Locating the share of O replaced by S that gives W2MoO9 (Cmmm) a chosen mean nearest-neighbour distance

For W2MoO9 (Cmmm), the question is which share of O replaced by S gives a mean nearest-neighbour distance of 2.277 Å, to within 0.020 Å. It is answered with PET-MAD-S 1.6 calculations in UPET. No settings other than 0, 33.3, 66.7, 88.9 and 100 % are available for calculation.

First run: 2.009 Å at 33.3 %. As the value is too low and the direction is not yet known, the next run is at 88.9 %. It yields 2.266 Å. This meets the target: 2.266 Å at 88.9 %, after two runs.